A search of films with (11-20) faces for a given ionisation energy

The search covers 9 films with (11-20) faces for an ionisation energy of 4.0 eV ± 0.1 eV. Each candidate is calculated separately with AM05 in SIESTA. For each candidate, the band gap is available from earlier calculations. The values are as follows.

```
candidate,crystal structure,film,band gap (eV)
LiTaO3(11-20),R-3,10.5 Å,4.10
CsClO3(11-20),R3m,12.7 Å,4.91
Zn3Cd2S5(11-20),R3m,5.9 Å,2.53
Cd2SeS(11-20),R3m,6.3 Å,1.81
MgZnSe2(11-20),P3m1,4.1 Å,3.17
AlP(11-20),wurtzite,9.6 Å,1.78
KYS2(11-20),R-3m,4.0 Å,3.18
Ca2SbBr(11-20),P-6m2,10.6 Å,1.32
RbLaO2(11-20),R-3m,5.6 Å,1.97
```

For films with (11-20) faces, earlier results link a larger band gap to a higher ionisation energy in most cases. This trend guides which candidate comes next.

1. Starting with AlP(11-20), the calculated ionisation energy is 5.6 eV.
2. The result is above target. Next is Ca2SbBr(11-20), with a smaller band gap of 1.32 eV, giving 4.0 eV.

That meets the target within the tolerance. This crystal is the one sought, and the search ends here.